For Fe2CoPt2Ir3 (Pmm2), the biaxial strain in the (010) plane giving a volume per atom of 13.14 Å³, within 0.02 Å³, was sought. The runs used PBEsol in VASP 6.6.1. Runs were available for -3, -2, -1 and 0 %, and only for these.

The run at 0 % came first and yielded 13.25 Å³. The result up to this point was too high, and stretching a crystal usually gives it more volume. The search accordingly moved to -1 %, where the value was 13.13 Å³. This lay close enough to 13.14 Å³, and the search was ended after two runs. By interpolating between the runs, the setting for exactly 13.14 Å³ was estimated at about -0.92 %.